Which biaxial strain in the (001) plane gives La3BePS4 (P-43m) a mean nearest-neighbour distance of 2.4308 Å? A deviation of up to 0.0010 Å is accepted. The mean nearest-neighbour distance is calculated with PBEsol in VASP. Runs are possible only at -2, -1, 0, +1 and +2 %.

The first setting tried is +2 %. It yields 2.4546 Å. So far the result is too high. We know that stretching a crystal usually moves its atoms apart. That points to +1 %, which gives 2.4511 Å.

The last step went the right way, but not far enough. We go further, to -1 %, and get 2.4389 Å. A straight line through the last two runs reaches the target near -2.3 %. The nearest available setting is -2 %, which gives 2.4301 Å. This is within the tolerance. The search ends.